## Finding the share of Cs replaced by Na that gives CsF (rock salt) a chosen density

For CsF (rock salt), I searched for the share of Cs replaced by Na that gives a density of 3.7 g/cm³ within 0.1 g/cm³, using calculations with PBEsol in VASP 6.6.1. I could only run the calculations at 0, 25, 50, 75 and 100 %.

I began with a run at 0 %, which gave 4.8 g/cm³. I began with the extreme setting, but the value it gave was too high. All remaining settings lay on one side of it. With 25 % I obtained 4.3 g/cm³. Using the last two runs for a linear estimate, I expected the target at roughly 55 %. At 50 %, the closest setting I had, the result was 3.7 g/cm³. The result is within the tolerance, which ended the search after three runs.